The question is which of 9 crystals that contain magnesium has a minimum direct gap of 2.8 eV to within 0.1 eV. The minimum direct gap is obtained candidate by candidate from r2SCAN+D3(BJ) calculations in VASP 6.6.1.

Each candidate has already had its formation energy calculated, and these earlier results are summarised below.

| candidate | structure | formation energy (eV/atom) |
|---|---|---|
| MgCdS2 | P3m1 | -1.2599 |
| Mg3Sb2 | P-3m1 | -0.4790 |
| MgZnCl4 | P-4m2 | -1.7343 |
| CaMg2Bi2 | P-3m1 | -0.6789 |
| MgTiSe3 | P4mm | -0.9701 |
| MgGeO3 | P4mm | -2.1280 |
| MgI2 | CdI2 type | -1.4706 |
| MgZrO3 | P4mm | -3.0913 |
| Mg3CdSe2S2 | Cmm2 | -1.3730 |

Since earlier results for crystals that contain magnesium show that a higher formation energy mostly comes with a smaller minimum direct gap, we choose the next candidate with this in mind. Beginning with MgTiSe3, we find a minimum direct gap of 1.3 eV. Since the result is below the target, we turn to a crystal with a lower formation energy, namely MgZnCl4 (-1.7343 eV/atom). It gives 4.8 eV. The linear estimate from the last two results is a formation energy of roughly -1.2976 eV/atom. Among those left, MgCdS2, at -1.2599 eV/atom, is nearest, and its calculation gives 2.5 eV. Drawing a straight line through the last two results, we expect the target near a formation energy of -1.3218 eV/atom. The closest remaining candidate is Mg3CdSe2S2 (-1.3730 eV/atom), which yields 2.8 eV. This crystal satisfies the target of 2.8 eV, which ends the search.